### Target basal-plane lattice thermal conductivity at 300 K: a search across crystals of space group R-3m that contain sulfur

To find which of 9 crystals of space group R-3m that contain sulfur has a basal-plane lattice thermal conductivity at 300 K of 1.8 W/(m K) within 0.1 W/(m K), I calculated the candidates one by one with PET-OMAD-S in UPET. Each candidate's transverse speed of sound was already available from earlier calculations. I list them here.

```json
[
  {"candidate": "CsInS2", "transverse speed of sound (km/s)": 2.05},
  {"candidate": "KBiS2", "transverse speed of sound (km/s)": 2.24},
  {"candidate": "RbLuS2", "transverse speed of sound (km/s)": 2.08},
  {"candidate": "RbLaS2", "transverse speed of sound (km/s)": 2.12},
  {"candidate": "NaInS2", "transverse speed of sound (km/s)": 2.69},
  {"candidate": "KYS2", "transverse speed of sound (km/s)": 3.01},
  {"candidate": "RbScS2", "transverse speed of sound (km/s)": 3.05},
  {"candidate": "InTlS2", "transverse speed of sound (km/s)": 1.89},
  {"candidate": "RbYS2", "transverse speed of sound (km/s)": 2.69}
]
```

Earlier results for crystals of space group R-3m that contain sulfur show that those with a higher transverse speed of sound mostly have a higher basal-plane lattice thermal conductivity at 300 K. I used this to guide the choice of the next candidate.

The basal-plane lattice thermal conductivity at 300 K of RbLuS2, the first candidate, is 3.1 W/(m K). The value is above the target. Moving to a lower transverse speed of sound, I calculated InTlS2, whose transverse speed of sound is 1.89 km/s, and found 1.4 W/(m K). A linear estimate from the last two points gives a transverse speed of sound of about 1.93 km/s, so I chose CsInS2, whose transverse speed of sound of 2.05 km/s is the nearest among the remaining candidates. This gives 1.8 W/(m K). That is within the tolerance of the target, and I stopped the search at this crystal.